## Finding the share of Ti replaced by Hf that gives La2Ti2O7 (Fd-3m) a chosen lattice parameter a

We seek the share of Ti replaced by Hf at which La2Ti2O7 (Fd-3m) has a lattice parameter a of 10.4335 Å, to within 0.0200 Å. The answer comes from r2SCAN calculations run in VASP. The accessible settings are limited to 0, 25, 50, 75 and 100 %.

The first setting tried is 50 %. It gives 10.5883 Å.

The value so far exceeds the target. To find the direction, a second run is made at 100 %, which gives 10.7442 Å.

Fitting a straight line through the last two runs suggests about 0 %. At 0 %, the nearest available setting, the value is 10.4297 Å.

The target is reached at 0 %, where the value is 10.4297 Å. Altogether three runs were made.